The question is this. At which biaxial strain in the (110) plane does the minimum direct gap of GaAlP2 (P-4m2) reach 1.43 eV, within 0.02 eV? We answer it with calculations using optB88-vdW in SIESTA. Not every setting can be computed. The runs are limited to 0, +1.2, +2.4 and +3.6 %.

The search begins at 0 %, and this run gives 1.74 eV. The first setting tried was the outermost one available. The value it produced was too high. Only one direction is left open. The next run uses +2.4 % and returns 1.55 eV.

A straight line through the last two runs reaches the target at about +3.9 %. The nearest available setting is +3.6 %, which gives 1.43 eV. The result lies within the tolerance, so no further runs are needed.